This search asks which of 14 films that contain nitrogen has an ionisation energy of 6.64 eV, within 0.20 eV. We calculate the ionisation energy with PBE0@PBE in GPAW 26.7.0, one candidate at a time. The calculations start from structures already relaxed with PBE. The table below shows the band gap of each candidate, as found in earlier calculations.

| candidate | crystal structure | film | band gap (eV) |
|---|---|---|---|
| SrMg2N2(11-20) | P-3m1 | 7.3 Å | 2.3 |
| CsLaNF(11-20) | R3m | 3.9 Å | 2.5 |
| Al2InN3(11-20) | P3m1 | 9.8 Å | 2.8 |
| Ge2SnN4(010) | P2_1/m | 6.4 Å | 2.2 |
| GaN(10-10) | wurtzite | 5.6 Å | 3.6 |
| Ta3N5(001) | Cmcm | 20.7 Å | 3.1 |
| MgSiN2(11-20) | P3m1 | 9.3 Å | 3.7 |
| AlNO4(100) | I-4 | 6.9 Å | 5.1 |
| AlN(10-10) | – | 14 Å, Al at the surface | 4.7 |
| Al3PN2(110) | Cmc2_1 | 10.1 Å | 3.8 |
| GeSnN2(010) | Ima2 | 11.7 Å | 1.9 |
| Sr2NF(11-20) | R-3m | 3.8 Å | 2.0 |
| YAl2InN4(11-20) | P3m1 | 6.8 Å | 3.2 |
| GaAlN2(010) | Cm | 7.9 Å | 4.1 |

This trend holds for films that contain nitrogen in earlier results: as the band gap gets larger, the ionisation energy mostly gets higher. It guides which candidate comes next.

The search begins with Sr2NF(11-20), which gives 3.22 eV. Since the value is too low, we move to a larger band gap and calculate GaAlN2(010) (4.1 eV), which yields 6.98 eV. From a straight line through the last two points, the target lies at a band gap near 3.9 eV. The nearest remaining crystal, Al3PN2(110) at 3.8 eV, returns 6.58 eV. This crystal meets the target, and the search ends.